Calculations with SevenNet-0 in SevenNet, carried out for one candidate at a time, are used to find which of 14 crystals of space group Cm has a maximum zone-centre phonon frequency without LO shift of 534.6 cm⁻¹ within 20.0 cm⁻¹. Values of mean nearest-neighbour distance for the candidates, obtained in earlier calculations, are collected in the table below.

| candidate | mean nearest-neighbour distance (Å) |
|---|---|
| NiCu2Ag | 2.528 |
| CaMg2CdTe4 | 2.852 |
| MgCd4Se2S3 | 2.707 |
| TaW2CN2 | 2.183 |
| Co2CuRu | 2.507 |
| Zr2HfTiSi8 | 2.554 |
| Rb3TaNb2O9 | 2.108 |
| Ga2In2SbP3 | 2.499 |
| MgCu3O4 | 1.962 |
| Sc2InBN4 | 1.777 |
| Cd7HgS8 | 2.575 |
| Ta2Nb4C3 | 2.194 |
| Al2Ga3Sb4As | 2.617 |
| Al2CuAg | 2.609 |

Among crystals of space group Cm, a larger mean nearest-neighbour distance has in earlier results mostly gone together with a lower maximum zone-centre phonon frequency without LO shift, and the selection follows this relation.

The initial calculation, for Rb3TaNb2O9, yields 833.4 cm⁻¹. A result above the target calls for a crystal with a larger mean nearest-neighbour distance. The next candidate, Ga2In2SbP3 (2.499 Å), gives 315.7 cm⁻¹. As the result falls short of the target, the next candidate has a smaller mean nearest-neighbour distance. This is Ta2Nb4C3, at 2.194 Å, which gives 617.8 cm⁻¹. The search ended without a match. The results so far and the rule that guided the search place the wanted crystal at a mean nearest-neighbour distance between 2.194 Å and 2.499 Å, but none of the untried candidates lies in that range. The closest result was that of Ta2Nb4C3, at 617.8 cm⁻¹.